Our task is to find the biaxial strain in the (0001) plane at which GeSnSe2 (R-3m) has a mean nearest-neighbour distance of 2.835 Å, within 0.001 Å. Calculations with PBEsol, run in GPAW, will answer it. Only the settings -1, -0.5, 0, +0.5 and +1 % are open to calculation, and no values in between can be tried.

Our first calculation is made at 0 %. It gives 2.841 Å. So far the value is too high. Physics gives a clear hint here: stretching a crystal usually moves its atoms apart. Following that hint, we move to -0.5 % and obtain 2.835 Å. The search is finished, since this value is close enough to 2.835 Å. It took two runs.